This search concerns WPI (single layer): which biaxial strain in its plane gives a minimum optical phonon frequency of 81 cm⁻¹, within 1 cm⁻¹? Each run is a PBE calculation in CP2K. We can only run the calculations at -3, -1.5, 0, +1.5 and +3 %.

At 0 %, the first result is 76 cm⁻¹. This falls short of the target. A second run at -3 % shows how the value responds, giving 86 cm⁻¹.

From the last two runs, a linear estimate points to -1.5 %. Rounding to the nearest available setting, we run at -1.5 % and obtain 81 cm⁻¹. That result is close enough to the target of 81 cm⁻¹, and we stop after three runs.